This section locates the pressure at which the calculated change in volume per atom of W2Mo2SeS7 (P3m1) equals -2.6 %, within 0.2 %. All runs use rev-vdW-DF2 in Quantum ESPRESSO. Runs can be carried out only at 0.5, 1, 1.5 and 2 GPa, with no intermediate settings.

Starting from 1.5 GPa, the calculation gives -2.9 %.

This is too low, and one run does not show which direction raises it. A second run at 2 GPa gives -3.8 %.

Since the value moved away from the target, the search turns to 1 GPa, which returns -2.1 %.

Neither 1 GPa nor 1.5 GPa, which are neighbours in the set of available settings, reaches the target of -2.6 % within the tolerance, although their results lie on opposite sides of it. 1.5 GPa gives the closest value, -2.9 %. A linear estimate places the target at roughly 1.31 GPa.